For InS (R-3m), the number of layers is varied until the band gap comes within 0.03 eV of 0.90 eV. All runs use LDA in VASP 6.6.1. All calculations start from structures that had been relaxed with HSE06+D3. Runs are available only at 1, 2, 3 and 4 layers.

The search starts at 2 layers. The result there is 1.18 eV. Too high. A single run cannot show the direction, so 1 layer is tried next. It gives 1.57 eV.

The last change took the value further from the target. The next setting is 3 layers, in the other direction. It gives 1.01 eV. The direction was right, the distance too short. A run at 4 layers gives 0.91 eV. This lies close enough to the target of 0.90 eV. The search stops after four runs.